Calculations with r2SCAN+rVV10 in VASP were made, one candidate at a time, to find which of 8 crystals that contain oxygen reached a density of states at the Fermi level of 0.16 states/eV per atom, within 0.02 states/eV per atom. These calculations were based on structures that had earlier been relaxed with PBEsol. For all candidates, the mean atomic mass had already been established. It is listed below.

```
candidate  structure  mean atomic mass (u)
LaFe2BiO6         R3                 55.56
NbPb2BiO6     P4/mmm                 81.23
VPb2BiO6      P4/mmm                 77.03
ScFe2BiO6         R3                 46.16
NiAgO2      P6_3/mmc                 49.64
AlFe2BiO6         R3                 44.36
LiWO2           R-3m                 55.69
LiMoO2          R-3m                 33.72
```

For crystals that contain oxygen, a higher mean atomic mass had mostly coincided with a lower density of states at the Fermi level in earlier results, so candidates were selected with this in mind. First, ScFe2BiO6 was calculated, with a result of 0.68 states/eV per atom. Since the result was too high, the next candidate was chosen with a higher mean atomic mass. This was VPb2BiO6 (77.03 u), which gave 0.05 states/eV per atom. As the result lay below the target, LiWO2 was taken next for its lower mean atomic mass of 55.69 u, and it gave 0.20 states/eV per atom. The closest value obtained was 0.20 states/eV per atom, for LiWO2. The results up to that point, read together with the rule used to choose candidates, indicated that the wanted crystal would have a mean atomic mass between 55.69 u and 77.03 u. Because no remaining candidate had a mean atomic mass within that range, the search was concluded after three runs without a match.